This exercise looks for a maximum zone-centre phonon frequency without LO shift of 245.37 cm⁻¹, within 30.00 cm⁻¹, among 12 crystals of space group Cm. Candidates are run one after the other with PBEsol in VASP 6.6.1. Known values of the volume per atom from earlier calculations are given for all candidates in the table below.

```
candidate	volume per atom (Å³)
Hg2SeS	27.24
AlIn2SbAs2	28.26
Si2Ge3Sn	23.69
Al2InBiP2	25.27
In6AsP5	25.84
Zn3CdTe4	29.42
Ga2SbAs2P	23.81
Cd3TeSeS	28.84
GaBiO3	12.93
CsGeI2Br	39.23
CsPTeH2O3	18.91
Sc2SiSnO7	12.87
```

Among crystals of space group Cm, a larger volume per atom has mostly gone with a lower maximum zone-centre phonon frequency without LO shift in earlier results. The search uses this to choose candidates.

First we calculate Al2InBiP2: the maximum zone-centre phonon frequency without LO shift is 429.66 cm⁻¹. The result exceeds the target. We pick a crystal with a larger volume per atom, Hg2SeS at 27.24 Å³, and obtain 258.49 cm⁻¹. This is the crystal the search was looking for.